The search covers 14 point defects in crystals that contain selenium, looking for a change in volume per atom of -3.070 % within 0.200 %. I calculated the change in volume per atom for one candidate at a time, with r2SCAN in the unnamed plane-wave code. Here is the distance to the site's neighbours of each candidate, taken from earlier calculations:

| candidate | crystal structure | defect | mean distance to neighbours (Å) |
|---|---|---|---|
| GaAgSe2 | I-42d | Zn-doped, cell of 40 atoms | 2.44 |
| ScGa2InSe6 | P-3m1 | Cl-doped, cell of 30 atoms | 2.52 |
| Cd3SeS2 | P3m1 | 16.7% Ga | 2.50 |
| Zn2TeSe | P-4m2 | S-doped, cell of 32 atoms | 2.37 |
| InCuSiSe4 | I-4 | B-doped, cell of 35 atoms | 2.08 |
| Ga2Ag2TeSe3 | Fmm2 | Pb-doped, cell of 32 atoms | 2.97 |
| MgSe | zinc blende | Pt-doped, cell of 54 atoms | 2.54 |
| ZnSe | wurtzite | C-doped, cell of 36 atoms | 2.01 |
| Sn2Pb5Se3S4 | Imm2 | 25% P | 2.90 |
| GaCuSe2 | I-42d | 10% Tl | 2.67 |
| Al2CuAsSe2 | I-4m2 | Bi-doped, cell of 30 atoms | 2.66 |
| Cu2ZnSnSe4 | I-42m | C-doped, cell of 32 atoms | 1.98 |
| KMo3Se3 | P6_3/m | Cl-doped, cell of 28 atoms | 2.67 |
| InCuSe2 | I-42d | Ru-doped, cell of 32 atoms | 2.42 |

For point defects in crystals that contain selenium, earlier results suggest a trend: the distance to the site's neighbours and the change in volume per atom tend to rise together, so those with a larger distance to the site's neighbours mostly have a larger change in volume per atom. This guides which one to pick.

I started with Ru-doped InCuSe2, which gives -2.031 %. The value is too high. Going to a smaller distance to the site's neighbours leads to S-doped Zn2TeSe at 2.37 Å, which gives -2.366 %. This is more than the target, which points toward a smaller distance to the site's neighbours. B-doped InCuSiSe4, with 2.08 Å, gives -1.425 %. The rule of thumb did not hold for B-doped InCuSiSe4, whose value moved away from the target. The distance to the site's neighbours is only part of the picture, and the search goes on. We are above the target, which points to a smaller distance to the site's neighbours. The next candidate is C-doped Cu2ZnSnSe4, with a distance to the site's neighbours of 1.98 Å, and it gives -3.370 %. A linear estimate from the last two runs gives a distance to the site's neighbours of roughly 2.00 Å. The nearest crystal still available is C-doped ZnSe (2.01 Å), with a result of -3.152 %. This is close enough to the target of -3.070 %, so the search ends here, after five runs.